Among 13 crystals of space group Fmm2, one with a mean nearest-neighbour distance of 2.6544 Å, within 0.0200 Å, was sought. Each candidate was calculated in turn with PBE in VASP.

Known values of the mean atomic mass for the candidates were as follows:

```
candidate    mean atomic mass (u)
NbWMo                       124.2
Cu3AsP2Cl2                   49.8
Na3VAs2Cl2                   42.6
Sc2Ag2TeSe3                  83.8
Be6BiAsP2                    40.0
Ta2W2CN3                     98.0
AlIn3Bi2Sb2                 129.1
FePd3B2                      66.1
Na3VP2Cl2                    31.6
Ta5V3N8                      73.1
Al2GaBN4                     23.8
Zn2Pb2TeSe3                 113.7
Na3VSb2Cl2                   54.3
```

Previous results for crystals of space group Fmm2 indicated that the mean nearest-neighbour distance mostly rose with the mean atomic mass, those with a higher mean atomic mass having a larger mean nearest-neighbour distance. The search followed this.

The calculation for Ta2W2CN3, taken first, gave 2.2122 Å. Too low, so the search moved to a higher mean atomic mass, choosing NbWMo at 124.2 u. It gave 2.7401 Å. Drawing a straight line through the last two results gave a mean atomic mass of about 119.9 u. Zn2Pb2TeSe3, at 113.7 u, was closest among those left and gave 2.6479 Å. The crystal sought had been found, after three runs.